# Setting the band gap of ZnGeN2 (Pna2_1) by adjustment of thickness of a film with (100) faces

At which thickness of a film with (100) faces does the band gap of ZnGeN2 (Pna2_1) come to 1.040 eV, within 0.010 eV? Calculations with PBE, performed in GPAW, are used to answer this. Only the following settings can be evaluated: 5.5, 8.3, 11 and 13.8 Å.

The first run, at 8.3 Å, gives 1.108 eV. With the value too high and only one run available, the correct direction is unknown. A run at 5.5 Å gives 1.484 eV. The previous change moved away from the target. A run on the other side, at 11 Å, gives 1.040 eV. This satisfies the tolerance, and the search is concluded.